Which pressure brings the volume per atom of Ca3BiN (Pm-3m) to 22.545 Å³, give or take 0.040 Å³? The answer comes from PBEsol calculations in Quantum ESPRESSO. No values are stored for settings other than 0, 0.5, 1 and 2 GPa.

At 0 GPa, the starting run gives 22.721 Å³. The value so far is too high. Since pressure lowers the volume per atom, the next run uses 1 GPa, which gives 22.350 Å³. Following a straight line through the last two points, the target should be reached near 0.47 GPa. At 0.5 GPa, the closest available setting, the result is 22.533 Å³. With the target of 22.545 Å³ met within the tolerance, the search ends.